For Ti4Ni3P8 (P-4m2), the biaxial strain in the (001) plane that gives a density of 5.096 g/cm³, within 0.009 g/cm³, is sought here with PET-OMat-S in UPET 0.3.1. Calculations can be carried out only at the following settings: -2.4, -1.6, -0.8 and 0 %.

The first run, at 0 %, gives 5.027 g/cm³.
So far the result is too low, and stretching a crystal usually lowers its density. This points to -0.8 % as the next setting, which yields 5.069 g/cm³.
Drawing a straight line through the last two results points to about -1.31 %. At -1.6 %, the nearest setting available, the result is 5.113 g/cm³.
Since -1.6 % and -0.8 % are adjacent settings whose results enclose the target of 5.096 g/cm³, no further setting can be tried, and neither result is within the tolerance. The closest value is 5.113 g/cm³, from -1.6 %. By linear interpolation, the target would be reached at about -1.29 %.